# Tuning the volume per atom of ZnTe (zinc blende) by biaxial strain in the (001) plane

Target: a volume per atom of 27.89 Å³ for ZnTe (zinc blende), within 0.02 Å³. Setting varied: biaxial strain in the (001) plane. Method: WC in ABINIT. The data set covers -1.5, -1, -0.5 and 0 % and no other settings.

Run 1 is at 0 %. The result is 27.98 Å³.

The last value was too high. It is known that stretching a crystal usually gives it more volume. The next run therefore uses -0.5 %, and the result is 27.88 Å³. This matches the target of 27.89 Å³ within the tolerance. The search stops after two runs.